Matching a wanted formation energy within crystals of space group Cm

This search looks among 9 crystals of space group Cm for one whose formation energy equals −0.7063 eV/atom, within 0.0200 eV/atom. Candidates are calculated one after the other with r2SCAN+D3(BJ) in VASP 6.6.1. Earlier calculations provide the volume per atom for every candidate, as shown in the following table.

```
candidate      volume per atom (Å³)
WSeS                          19.30
W2MoSe3S3                     19.33
Sn6Se11S                      25.98
Ga5InTe6                      31.29
GaInSe2                       26.90
AlGa2Tl3TeSe5                 28.60
Bi5SbTe4S5                    29.97
HfPt2TeSe5                    23.71
TaNbW2S8                      18.68
```

Previous results for crystals of space group Cm point to a common trend, in which candidates with a larger volume per atom mostly have a higher formation energy. This trend is used to pick the next candidate. The first candidate is TaNbW2S8, with a calculated formation energy of −1.1155 eV/atom. The last result falls short of the target, so Sn6Se11S is calculated next, with a larger volume per atom of 25.98 Å³. It gives −0.4492 eV/atom. By a straight line through the two latest results, the target lies near a volume per atom of 23.16 Å³. So next is HfPt2TeSe5, at 23.71 Å³: −0.7053 eV/atom. This value matches −0.7063 eV/atom within the tolerance, so this crystal is the one that was looked for.